**Setting the maximum atomic spin moment of Ba2CuTeO6 (I4/mmm) through the biaxial strain in the (110) plane**

At what biaxial strain in the (110) plane does Ba2CuTeO6 (I4/mmm) reach a maximum atomic spin moment of 0.54 μB, to within 0.01 μB? I run PBEsol calculations in GPAW to answer that. Keep in mind that the setup allows 0, +1, +2 and +3 % and nothing else.

At 0 %, the first run comes out at 0.60 μB. The first run was made at an extreme of the available settings, and the value obtained was too high. Only the settings on one side therefore remain, and +1 % is taken next. It gives 0.58 μB. From the last two runs, a linear estimate gives about +3.0 %. The nearest available setting is +3 %, and there I get 0.50 μB. Drawing a straight line through the last two results, I expect the target near +2.0 %. I run the nearest available setting, +2 %, and get 0.54 μB. That result is close enough to 0.54 μB, and the search ends after four runs.